# Biaxial strain in the (100) plane as a means to set the volume per atom of Si5GeSn2 (R3m)

The target is a volume per atom of 24.08 Å³ ± 0.05 Å³ for Si5GeSn2 (R3m). The required biaxial strain in the (100) plane is found from PET-OMat-S runs in UPET. The accessible settings are restricted to -1, 0, +1 and +2 %.

Starting at 0 % gives 24.40 Å³.

The value is too high. Since stretching a crystal usually gives it more volume, the next setting is −1 %, which gives 24.05 Å³. This meets the target: −1 % gives 24.05 Å³, after two runs in total.